### Finding the pressure that gives Ge3Sn4 (C2/m) a chosen change in volume per atom

For Ge3Sn4 (C2/m) I look for the pressure at which the change in volume per atom comes to -7.517 %, within 0.400 %, using PBE calculations in VASP 6.6.1. The runs I have available cover 2, 4, 6 and 8 GPa and nothing in between.

My first calculation is at 6 GPa. It gives -9.924 %.

The value is too low. With only one run I cannot yet tell in which direction to move, so I make a second run at 2 GPa, which gives -3.993 %.

From a straight line through the two latest points I estimate about 4.4 GPa. So I run at 4 GPa, the nearest setting available, and find -7.348 %.

The result lies within the tolerance of the target, so I am done after three runs.